A sequence of runs with PBE+D3 in VASP is carried out to identify the pressure at which the density of B (R-3m) equals 2.598 g/cm³ within 0.005 g/cm³. The settings considered here are restricted to 0, 2.5, 5, 7.5 and 10 GPa.

At 0 GPa, a value of 2.505 g/cm³ is obtained. It is known that pressure raises the density. With the current value too low, the calculation was therefore repeated at 2.5 GPa, which yielded 2.533 g/cm³. A straight line through the last two runs reaches the target at about 8.3 GPa. The nearest available setting, 7.5 GPa, gives 2.588 g/cm³. Although the value moved toward the target, it did not reach it, and the search is continued at 10 GPa, which gives 2.614 g/cm³. None of the available settings reproduces 2.598 g/cm³ within the tolerance. It lies between the values for the adjacent settings 7.5 GPa and 10 GPa, of which 7.5 GPa is the closer, with 2.588 g/cm³. A straight line through both results reaches the target at approximately 8.5 GPa.